We sought, among 10 crystals that contain selenium, a crystal with a Young's modulus of 55.79 GPa, within 2.00 GPa. The Young's modulus was calculated for one candidate at a time with Stillinger-Weber in LAMMPS 22 Jul 2025.

Each candidate's volume per atom is already known from earlier calculations, and the values are tabulated as follows.

\begin{tabular}{lrr}
\hline
candidate & structure & volume per atom (Å³) \\
\hline
Cd2Hg3Te4Se & Cm & 32.55 \\
Zn4Te3Se & Pm & 26.90 \\
ZnCd3SeS3 & Pmm2 & 24.29 \\
Cd4TeSeS2 & I-42m & 27.67 \\
Hg4TeSe3 & P3m1 & 29.46 \\
Cd5Se2S3 & I-4m2 & 25.95 \\
Zn4Cd8Te4Se3S5 & P1 & 26.57 \\
Zn3Cd3Te4Se2 & Pm & 28.99 \\
ZnCd4Se3S2 & Imm2 & 25.47 \\
Cd2HgSe2S & P3m1 & 26.86 \\
\hline
\end{tabular}

Among crystals that contain selenium, a larger volume per atom has in earlier results mostly gone with a lower Young's modulus. The selection of candidates was guided accordingly.

The calculation for ZnCd4Se3S2, the first candidate, gives 87.65 GPa. The value lies above the target. The next candidate, Hg4TeSe3, has a larger volume per atom of 29.46 Å³ and yields 45.21 GPa. A straight line through the last two results puts the target at a volume per atom of about 28.47 Å³. Of the remaining candidates, Zn3Cd3Te4Se2 comes closest (28.99 Å³), and it gives 64.59 GPa. The search ended without success. Judging from the values already computed and from the rule by which candidates were chosen, a suitable crystal would have its volume per atom in the range 28.99 Å³ to 29.46 Å³. No remaining candidate meets this condition. Of those calculated, Zn3Cd3Te4Se2 came closest, at 64.59 GPa.